Using revTPSS in VASP, candidates from 12 films that contain aluminium are calculated one after another to find an ionisation energy of 5.66 eV, within 0.03 eV. All calculations start from structures previously relaxed with PBE.

Each candidate's band gap, known from earlier calculations, appears in the following table.

```
candidate         crystal structure                     film  band gap (eV)
Al5AsP4(100)                    I-4                   17.6 Å            0.6
Al3As2N(100)                  I-4m2                    3.8 Å            1.1
AlGa2As3(010)                  Imm2                   18.3 Å            0.9
AlIn2N3(100)                      –  10 Å, In at the surface            0.8
Al2AsP(11-20)                   R3m                    9.9 Å            0.9
AlBiO3(001)                    C2/m                   13.5 Å            1.7
Al2SbAs(100)                  P-4m2                   19.1 Å            0.6
AlN(10-10)                 wurtzite                   10.8 Å            2.7
Al4SbAs2P(11-20)                R3m                    4.1 Å            2.0
YSc2AlN4(110)                     –  10 Å, Al at the surface            0.4
Al3In2N5(11-20)                   –   8 Å, In at the surface            0.9
AlAs(110)               zinc blende                   22.3 Å            1.0
```

In earlier results for films that contain aluminium, the ionisation energy is mostly higher where the band gap is larger. This is used to choose the next candidate.

The search opens with AlIn2N3(100), which gives 5.14 eV. The value lies below the target, so the search turns to a larger band gap and takes Al4SbAs2P(11-20), at 2.0 eV. This gives 5.65 eV. This crystal is the one the search was looking for, found after two runs.